The question was at which strain along [0001] under uniaxial stress the volume per atom of GaAs (wurtzite) came to 22.620 Å³, within 0.010 Å³. This was answered by bond-order calculations in LAMMPS. The runs were limited to -0.75, 0, +0.75 and +1.5 %. No other settings were possible.

First run at 0 %: 22.714 Å³.

Since the value was too high and stretching a crystal usually gives it more volume, the setting was moved to -0.75 %. That run gave 22.625 Å³. This result was close enough to the target of 22.620 Å³, within the tolerance, and the search was finished.